Finding the biaxial strain in the (0001) plane that gives Zn2CdHgS4 (P3m1) a chosen volume per atom

This section searches for the biaxial strain in the (0001) plane that brings the volume per atom of Zn2CdHgS4 (P3m1) to 22.63 Å³, to within 0.05 Å³, using PBE calculations in VASP. The choice is limited to -3, -2, -1 and 0 %, since these are the only settings at which runs can be made.

Starting at 0 %, the calculation gives 23.26 Å³. Here the value is too high, and stretching a crystal usually gives it more volume. This points to -2 % as the next setting, which yields 22.65 Å³. This is close enough to the target to fall within the tolerance, and the search finishes with two runs.